### A wanted band gap within a set of crystals that contain aluminium

We have 11 crystals that contain aluminium and want one with a band gap of 0.8 eV, give or take 0.1 eV. The band gap is calculated with r2SCAN+D3(BJ), using VASP, for one crystal at a time. Keep in mind that the structures were not relaxed with the same method: the relaxation was done with PBEsol.

We do know one thing in advance: the mean atomic mass of each candidate, listed below.

```
candidate      structure  mean atomic mass (u)
AlIn3N4            Pm-3m                    53
Al5As4P              R3m                    47
Al2Ga2As3P            Cm                    56
AlGaIn2As4         P-42m                    78
AlGaO3                Cm                    29
AlIn3N4              R3m                    53
Al2GaP2N              Cm                    33
AlGa2SbN2           P3m1                    53
MgAlGaO4             R3m                    26
Al5As3P2             R3m                    42
AlGaAu      half-Heusler                    98
```

We can use what is known about crystals that contain aluminium. In earlier results, those with a higher mean atomic mass mostly had a smaller band gap, and we choose the next candidate accordingly. We start with AlGaO3. Its band gap is 4.0 eV. Since we are above the target, we move to a higher mean atomic mass. The candidate is AlGaIn2As4 (78 u), and it gives 0.8 eV. So this crystal fits the target within the tolerance, and we stop here.